Here the search runs over crystals, not settings: 10 crystals that contain oxygen, each calculated in turn with MACE-MPA-0 in MACE 0.3.16, until one has a volume per atom of 12.9 Å³ within 0.2 Å³.

Here are the candidates with their known mean atomic mass:

\begin{tabular}{lrr}
\hline
candidate & structure & mean atomic mass (u) \\
\hline
YTiO3 & cubic perovskite & 37.0 \\
IrRu2MoO8 & Pm & 51.5 \\
Ba2TaGaO6 & P4/mmm & 62.1 \\
MgZn4O5 & P3m1 & 36.6 \\
GeO2 & rutile & 34.9 \\
Lu2AlGaS5O & Cm & 62.3 \\
Sc2O3 & Fdd2 & 27.6 \\
Sr4ZrHf2SnO12 & P2/m & 55.5 \\
Ce2ZrO6 & P-3m1 & 51.9 \\
BaMgCd2O4 & P4/mmm & 56.3 \\
\hline
\end{tabular}

In earlier results for crystals that contain oxygen, the volume per atom mostly rises with the mean atomic mass, so a higher mean atomic mass points to a larger volume per atom. This guides our choice. We start with Ba2TaGaO6. Its volume per atom comes out as 13.8 Å³. That is too high, so the next crystal should have a lower mean atomic mass: BaMgCd2O4, with 56.3 u. It gives 15.6 Å³. This is a step in the wrong direction: BaMgCd2O4 breaks the rule of thumb. More than mean atomic mass matters here, and we keep looking. To come down, we choose IrRu2MoO8, whose mean atomic mass is lower, at 51.5 u. Its result is 11.3 Å³. From the last two results, a linear estimate gives a mean atomic mass of about 53.3 u. We take Ce2ZrO6, the nearest remaining crystal at 51.9 u, and get 12.8 Å³. So this is the crystal we wanted, found after four runs.